Question: which of 11 crystals of space group Amm2 reaches a minimum direct gap of 3.893 eV, to within 0.100 eV? Candidates are run one after another with PBEsol in VASP 6.6.1. The formation energy of every candidate is already known from earlier calculations:

| candidate | formation energy (eV/atom) |
|---|---|
| NaLaHf2O6 | -3.36 |
| Al2B2AsP3 | -0.18 |
| SrHf2PbS6 | -1.45 |
| CaZr2PbO6 | -2.95 |
| MgZnSn4O10 | -1.81 |
| KTi2BiO6 | -2.55 |
| RbKNb2O6 | -2.61 |
| Cs2CdSnBr5Cl | -1.38 |
| GePN3 | -0.28 |
| MgZn2CdSe4 | -0.72 |
| KLaZr2O6 | -3.31 |

For crystals of space group Amm2, earlier results point to a rule: a higher formation energy usually means a smaller minimum direct gap. That guides the choice of candidates.

We start with RbKNb2O6, which gives 1.825 eV. Too low. We move to a lower formation energy and try NaLaHf2O6 (-3.36 eV/atom), which gives 3.875 eV. That matches the target of 3.893 eV, so the search ends here.